We look among 9 crystals of space group Pm that contain nitrogen for one whose formation energy is -0.5597 eV/atom, to within 0.0400 eV/atom. Each candidate is calculated separately with PBE in VASP.

The table lists the volume per atom of every candidate, taken from earlier calculations.

```
candidate	volume per atom (Å³)
GaIn3As2N2	20.330
Ti4Nb2C3N3	10.382
HfSi2Ge3N8	12.678
Si5GeP4N4	15.632
Ga3In4BN8	13.022
TaNb4C2N3	11.162
Al3InN4	11.864
GaSbAsN	20.196
Nb3Ga3N8	14.293
```

For crystals of space group Pm that contain nitrogen, earlier results point one way: a larger volume per atom mostly comes with a higher formation energy. The choice of candidate follows this. We start with Si5GeP4N4, which gives -0.1998 eV/atom. Too high, so we go to a smaller volume per atom: HfSi2Ge3N8 (12.678 Å³), which gives -0.5685 eV/atom. That settles it. This crystal is the one looked for.